I was looking for one among 14 crystals of space group P3m1 with a mean nearest-neighbour distance of 2.26 Å, to within 0.04 Å. Each candidate was calculated in turn in VASP 6.6.1 using r2SCAN. I already had the mean atomic mass for all candidates:

| candidate | mean atomic mass (u) |
|---|---|
| ZrTa5Ge3C3 | 104 |
| Ge5C3 | 50 |
| AlIn2Bi3 | 147 |
| Zr3Hf3Al6C10 | 50 |
| Si4Ge3Pb2C3 | 65 |
| Si2GePbO8 | 39 |
| TaRuCN | 77 |
| ScGaBN3 | 28 |
| AgPtRu2 | 126 |
| TiAl2Ag | 52 |
| Ni2Cu3Au4Sn3 | 121 |
| HgPb2TeS2 | 134 |
| In6Sb5As | 114 |
| Si3Ge2Sn | 58 |

For crystals of space group P3m1, a higher mean atomic mass had mostly gone with a larger mean nearest-neighbour distance in earlier results. I chose candidates with that in mind.

First I calculated Si2GePbO8. Its mean nearest-neighbour distance was 1.66 Å. Too low, so I moved to a higher mean atomic mass and tried ZrTa5Ge3C3, whose mean atomic mass is 104 u. The result was 2.24 Å. That matched the target of 2.26 Å within the tolerance, which made this crystal the answer.